**Searching crystals of space group C2/m for a target formation energy**

This section looks for a crystal among 9 crystals of space group C2/m whose formation energy is -0.97 eV/atom, within 0.04 eV/atom. Candidates are calculated one after another with PBE in the unnamed code.

From earlier calculations, the candidates have the following values of the mean nearest-neighbour distance.

```
candidate,mean nearest-neighbour distance (Å)
Ga2O3,1.89
Sr2HfRuO6,2.12
BaAu2PbO4,2.11
CuAgPd2,2.71
CaMg2AsN,2.25
Cr2GaAuO4,2.02
Y2Sc3AlN6,2.22
GaInO3,1.92
NaLiCO3,1.59
```

Earlier results for crystals of space group C2/m show that those with a larger mean nearest-neighbour distance mostly have a higher formation energy. This guides the choice of candidates.

Starting with CaMg2AsN, the calculation gives -0.74 eV/atom. Too high. The search turns to Sr2HfRuO6, whose mean nearest-neighbour distance of 2.12 Å is smaller, and finds -2.55 eV/atom. The last two results, joined by a straight line, point to a mean nearest-neighbour distance near 2.23 Å. Next is Y2Sc3AlN6, whose mean nearest-neighbour distance of 2.22 Å is the closest remaining. The result is -1.58 eV/atom. The search closes here with no crystal found, after three runs. Expected range for mean nearest-neighbour distance, from the results and the search rule: 2.22 Å to 2.25 Å. No candidate that is still untried lies within it. Closest result: -0.74 eV/atom, for CaMg2AsN.